On the biaxial strain in the (0001) plane required for a given in-plane stress of FeCuSe2 (P3m1)

The question considered here is which biaxial strain in the (0001) plane gives FeCuSe2 (P3m1) an in-plane stress of 1.273 GPa, to within 0.100 GPa. It is answered with PET-OMat-S calculations carried out in UPET. The set of settings at which calculations were possible is limited to -1.5, -0.75, +0.75 and +1.5 %.

The first calculation, at -1.5 %, gives -1.258 GPa.
The search has so far produced a value that is too low. As more stretching needs more tensile stress, the next run is made at +0.75 %, which returns 0.689 GPa.
On a linear estimate from the last two points, the target should be reached at roughly +1.42 %. At +1.5 %, the nearest setting available, the calculation gives 1.239 GPa.
The target is thus reached within the tolerance, and the search ends here.